# Screening crystals that contain zinc for a chosen value of the minimum direct gap

Calculations with HSEsol in VASP are used, one candidate at a time, to find which of 12 crystals that contain zinc has a minimum direct gap of 2.2 eV to within 0.1 eV. All calculations start from structures relaxed earlier with r2SCAN. Listed below is the mean atomic mass of each candidate, which is already known.

| candidate | mean atomic mass (u) |
|---|---|
| Zn4Hg2SeS5 (P3m1) | 75.16 |
| Zn2AlIn3O8 (R-3m) | 45.01 |
| Zn5SeS4 (I-4m2) | 53.41 |
| Zn3SeS2 (P6_3mc) | 56.54 |
| Cu2ZnSnSe4 (I-4) | 78.38 |
| LaZnSbO (P4/nmm) | 85.51 |
| ZnO (rock salt) | 40.69 |
| ZnS (P6_3mc) | 48.72 |
| ZnAlAsSe (R3m) | 61.56 |
| ZnSn2Pb3Se6 (P4mm) | 116.52 |
| Zn3Cd2Se2S3 (R3m) | 67.51 |
| ZnCu2GeSe4 (I-42m) | 72.62 |

For crystals that contain zinc, earlier results indicate that a higher mean atomic mass usually comes with a smaller minimum direct gap. The search uses this as a guide.

First, ZnO is calculated, giving a minimum direct gap of 3.9 eV. Since the value is too high, a crystal with a higher mean atomic mass is chosen next. This is Zn3Cd2Se2S3, with 67.51 u, and it gives 2.2 eV. Here the tolerance is met, and this crystal is the one that was looked for.